**Strain along [100] under uniaxial stress required for a target minimum direct gap in Si5GeN8 (Pm)**

A target minimum direct gap of 3.916 eV, with a tolerance of 0.010 eV, is set for Si5GeN8 (Pm). The required strain along [100] under uniaxial stress is located by calculations with GFN1-xTB in tblite. Runs are possible only at the following settings: -2, -1, 0, +1 and +2 %.

The first run, at -1 %, gives 4.181 eV. The value exceeds the target. Since the direction is not known from a single run, a second run is made at +1 %, giving 4.029 eV.

A straight line through the last two runs reaches the target at about +2.5 %. The nearest available setting, +2 %, gives 3.911 eV. The target of 3.916 eV is thereby met within the tolerance. No further runs are needed.